Task: find the pressure at which Pd2Ge (P6_3/mmc) has a lattice parameter c of 5.483 Å (tolerance 0.010 Å). Method: PBE, in VASP. Restriction: the setting is limited to 0, 3, 6 and 12 GPa.

First result, at 0 GPa, is 5.694 Å.

The value so far is too high. Since pressure usually shortens the lattice parameters, the next setting is 3 GPa, on the side this indicates. It gives 5.627 Å.

By a straight line through the last two points, the target lies at about 9.4 GPa. Next run at 12 GPa, the nearest possible setting, gives 5.486 Å.

The result lies within the tolerance around the target 5.483 Å. The search stops after three runs.